# Searching single layers that contain selenium for a target electron affinity

This search looks for an electron affinity of 4.851 eV, within 0.050 eV, among 13 single layers that contain selenium, calculating one candidate at a time with SCAN in VASP 6.6.1. Earlier calculations provide these mean nearest-neighbour distances for the candidates:

```
candidate,mean nearest-neighbour distance (Å)
Bi2Sb2Te4SeS,2.9642
WSe2,2.5239
Bi2Se3,2.9023
Sc2Te2Se,2.7917
PtSnSe4,2.5363
W3Se4S2,2.4495
BiSbTeSe2,2.9063
ZrHfSe4,2.6671
PtSe2,2.4910
MoSe2,2.5253
BiSbTe2Se,2.9921
HfPtSe4,2.5503
GeSe2,2.3817
```

Within single layers that contain selenium, earlier results indicate that the electron affinity is mostly larger where the mean nearest-neighbour distance is larger. This guides which candidate comes next. The search starts with ZrHfSe4, which gives 5.089 eV. This is too high, so the next candidate has a smaller mean nearest-neighbour distance: HfPtSe4, at 2.5503 Å. It gives 4.874 eV. This is the crystal the search was looking for.